A target band gap among crystals that contain indium

The task: find one of 10 crystals that contain indium whose band gap is 3.572 eV, within 0.090 eV. We calculate candidates one by one with revPBE+D3(BJ) in SIESTA. We already know the volume per atom of every candidate from earlier calculations. Here they are.

```
candidate     structure  volume per atom (Å³)
InSb        zinc blende                34.981
Al3InO6              R3                 9.516
In2O3              R-3c                13.289
In2AsP            P-4m2                27.046
In2SeS            P-3m1                27.665
GaInSb2             R3m                32.063
GaInAg2Se4          I-4                26.780
Al2InAs3           P3m1                24.588
AlInO3              R3c                10.234
GaInAs2             R3m                26.012
```

Earlier results for crystals that contain indium show that those with a larger volume per atom mostly have a smaller band gap. We use this to guide the choice.

Candidate one is AlInO3. The calculation gives 2.229 eV. The result lies below the target. The next candidate needs a smaller volume per atom. We take Al3InO6 (9.516 Å³) and get 3.549 eV. This is the crystal we are looking for, so the search ends.